# Setting the volume per atom of Ni3PtSi4 (Pm) by adjusting the strain along [001] under uniaxial stress

At which strain along [001] under uniaxial stress does the volume per atom of Ni3PtSi4 (Pm) come to 12.490 Å³, within 0.010 Å³? This is determined here with PBEsol calculations carried out in the unnamed code. It should be kept in mind that the runs are restricted to the settings -2.4, -1.2, 0, +1.2 and +2.4 %.

At +2.4 %, the first run gives a value of 12.706 Å³. So far the value is too high. Since stretching a crystal usually gives it more volume, the next setting should lie on the side that corrects this, and +1.2 % was chosen. It gave 12.657 Å³. The last two runs define a straight line that crosses the target at about -2.9 %. Of the available settings, -2.4 % is closest, and it yields 12.495 Å³. This is within the tolerance, and the search ends here after three runs.